To find where the electron affinity of MgSiO3 (C2/m) equals 3.289 eV within 0.008 eV, we vary the thickness of a film with (100) faces and calculate each setting with PBEsol in VASP. We compute this quantity only at 5.2, 10.3, 15.5 and 20.7 Å.

The first run, at 20.7 Å, gives 3.266 eV. Because the first run sits at an extreme setting and its value falls short of the target, every remaining candidate lies on one side. The next run uses 15.5 Å and yields 3.286 eV. The result meets the tolerance, and no further runs are needed.